Let us find the biaxial strain in the (001) plane at which LaH2 (fluorite) reaches a mean nearest-neighbour distance of 2.442 Å, to within 0.001 Å. We try settings one at a time, calculating each with VASP at the PBEsol level. Only the settings 0, +1, +2 and +3 % are open to us, so we work with these.

We start at 0 %. The result is 2.421 Å. So far the result is too low. Here it helps that stretching a crystal usually moves its atoms apart. Following that, we move to +1 %, which gives 2.428 Å.

A straight line through the last two runs reaches the target at about +3.0 %. The nearest available setting is +3 %, and it gives 2.442 Å. This is within the tolerance, so the search ends here.